## A target density of states near the Fermi level among crystals of space group Pm-3m

Which of these 11 crystals of space group Pm-3m has a density of states near the Fermi level of 0.14 states/eV per atom, within 0.02 states/eV per atom? We find out by calculating one candidate after another with WC in Elk. Before these calculations, the structures had been relaxed with PBE. Known beforehand, the mean atomic mass of the candidates:

| candidate | mean atomic mass (u) |
|---|---|
| La3InN | 109.1 |
| La3PbC | 127.2 |
| Ge | 72.6 |
| Y3PbC | 97.2 |
| La3InSi | 111.9 |
| Bi | 209.0 |
| As | 74.9 |
| BaCd3O4 | 67.3 |
| Sc3PbC | 70.8 |
| La3InB | 108.5 |
| La3InC | 108.7 |

The choice is guided by earlier results for crystals of space group Pm-3m, in which a higher mean atomic mass mostly meant a higher density of states near the Fermi level.

The first run, for La3PbC, gives 0.53 states/eV per atom. Above target. Next is BaCd3O4, with a lower mean atomic mass of 67.3 u. Result: 0.15 states/eV per atom. That settles it. This crystal is the one looked for.